Goal: a volume per atom of 10.71 Å³ ± 0.03 Å³ for ScNbO4 (P-4m2), by varying the pressure. Calculations: PBE, GPAW 26.7.0. Only the settings 0, 2, 4 and 8 GPa are available for runs.

The run at 0 GPa comes out at 10.77 Å³. So far the value is too high, and pressure lowers the volume per atom. This points to 2 GPa, giving 10.64 Å³. Between neighbouring settings 0 GPa and 2 GPa the result passes 10.71 Å³ without coming within the tolerance. Best: 0 GPa, 10.77 Å³. Interpolated estimate: about 0.9 GPa.